The search covers 12 crystals of three elements. Sought: a formation energy of −1.47 eV/atom within 0.06 eV/atom, calculated with HSE06 in the unnamed plane-wave code, one candidate per run. Mean nearest-neighbour distance of each candidate, from earlier calculations:

| candidate | mean nearest-neighbour distance (Å) |
|---|---|
| TaInO4 (P2/c) | 1.96 |
| GeSnO4 (I4_1md) | 1.90 |
| Lu2BiN (P4/nmm) | 2.45 |
| Al2W5Mo (P-4m2) | 2.55 |
| Al4CoNi3 (P4/mmm) | 2.48 |
| Ti2CuMo (P4/mmm) | 2.68 |
| Lu2AlSi2 (Immm) | 2.63 |
| ZrTaN2 (Pmma) | 2.23 |
| Zr2TeSe (Amm2) | 2.78 |
| Ti2Co3Ir3 (R-3m) | 2.61 |
| Al2In3N5 (R3m) | 2.00 |
| TiTa2W (Heusler) | 2.81 |

Earlier results for crystals of three elements show that a larger mean nearest-neighbour distance mostly goes with a higher formation energy. This guides the choice of the next candidate.

First candidate: Lu2AlSi2, with a formation energy of −0.74 eV/atom. Since the value is above the target, ZrTaN2 follows, with its smaller mean nearest-neighbour distance of 2.23 Å. It gives −1.44 eV/atom. This crystal is the one sought. Search complete.